Finding the pressure at which TiC (rock salt) reaches a target lattice parameter a

Goal: find the pressure that gives TiC (rock salt) a lattice parameter a of 4.260 Å, to within 0.003 Å. Method: GFN1-xTB in tblite. Only 0, 4, 8 and 12 GPa can be used as settings.

First run: 12 GPa. Result: 4.222 Å. We try 4 GPa next, because the value is too low and pressure usually shortens the lattice parameters. The run gives 4.260 Å. Close enough. The search stops after two runs.